## The pressure at which Mg3CdO4 (Pm-3m) reaches a target volume per atom

At which pressure does the volume per atom of Mg3CdO4 (Pm-3m) come to 10.85 Å³? We accept results within 0.02 Å³. The calculations use CHGNet 0.3.0 in the chgnet package. The runs are limited to 0, 1.5, 3, 4.5 and 6 GPa.

We begin with a run at 0 GPa. It gives 10.97 Å³.
The value so far is too high. We know that pressure lowers the volume per atom. So the next run used 1.5 GPa. It gave 10.86 Å³.
So the target of 10.85 Å³ is met within the tolerance. It took two runs.